The question for HC2 (P2_1/c) is at which pressure its density reaches 1.45 g/cm³, within 0.01 g/cm³. We answer it with r2SCAN+D3(BJ)-ATM calculations in the unnamed plane-wave code. The setup allows runs at 0, 1, 2 and 3 GPa only, and nothing in between.

Our first calculation was done at 3 GPa. It gives 1.67 g/cm³. Our current value was too high. Physics helps here: pressure raises the density. That fixes the side of the next setting, 1 GPa, and the run there gave 1.55 g/cm³. From a linear estimate through the last two points, the target lies near -0.7 GPa. We ran the closest available setting, 0 GPa, and obtained 1.45 g/cm³. This lies close enough to the target value of 1.45 g/cm³, so no further runs are needed.